The question is which of 10 crystals of space group P4/mmm that contain iodine has an effective hole mass within 0.04 mₑ of 0.49 mₑ. PBEsol calculations in VASP are done for one candidate at a time. The table below lists the band gap of each candidate, taken from earlier calculations.

```
candidate   band gap (eV)
SrLi4Se2I2           1.99
SrAg4Se2I2           0.90
K2PtI4               1.12
Na2SnPbI6            0.50
K2IBr                4.01
LiTlI2               1.47
RbLiI2               3.17
Na2HI                2.71
NaInICl              0.81
CsPbI2Br             1.22
```

The choice was guided by earlier results for crystals of space group P4/mmm that contain iodine, in which a larger band gap mostly comes with a larger effective hole mass.

K2IBr is calculated first. Its effective hole mass is 1.04 mₑ. The value is above the target, and RbLiI2, with a smaller band gap of 3.17 eV, is tried next. It gives 0.84 mₑ. A straight line through the last two results puts the target at a band gap of about 1.70 eV. Of the crystals left, LiTlI2 comes nearest, at 1.47 eV, and gives 0.49 mₑ. The result matches the target of 0.49 mₑ, so this is the crystal sought. The search took three runs.